This memo reports a search among 10 crystals that contain gallium for one with a band gap of 3.6 eV, to within 0.1 eV. Candidates are calculated one after another with TM using VASP. Prior to the calculations, each structure was relaxed with r2SCAN. The mean atomic mass of every candidate is already known and is listed below.

```
candidate          mean atomic mass (u)
GaN (wurtzite)                    41.87
HfGa2 (P6/mmm)                   105.98
Sc6Ga2O (Fm-3m)                   47.24
GaCuSe2 (I-42d)                   72.80
GaAl3N4 (P6_3mc)                  25.84
InGaZnO4 (R3m)                    44.85
ZnGaCuIr (I-4m2)                  97.72
ZnGa2In2CuO8 (Pm)                 44.71
Ga4In3P7 (R3m)                    60.01
Ga2Se3 (Cc)                       75.27
```

Within crystals that contain gallium, the mean atomic mass and the band gap have tended to move in opposite directions: those with a higher mean atomic mass mostly have a smaller band gap. This informs the choice. The first candidate is Ga2Se3, and its band gap comes out as 1.4 eV. Too low. Moving to a lower mean atomic mass, the next candidate is GaAl3N4 (25.84 u), which gives 3.6 eV. That matches the target of 3.6 eV, and the search ends after two runs.